At which strain along [111] under uniaxial stress does the minimum direct gap of AlB3P4 (P-43m) reach 0.93 eV, within 0.02 eV? This is answered here by calculations with PW91 in PySCF 2.15.1. Before these calculations, the structures had been relaxed with another method, LDA. The runs were limited to 0, +1.5, +3 and +4.5 %, and any answer has to be chosen from among these settings.

A first calculation at 0 % yields 1.03 eV. The search began at one boundary of the settings, where the value proved too high. Moving to the only side left, it tries +1.5 % and finds 0.92 eV.

This is within the tolerance, so the search ends here. Exactly 0.93 eV would lie at about +1.36 %, according to an interpolation between the runs.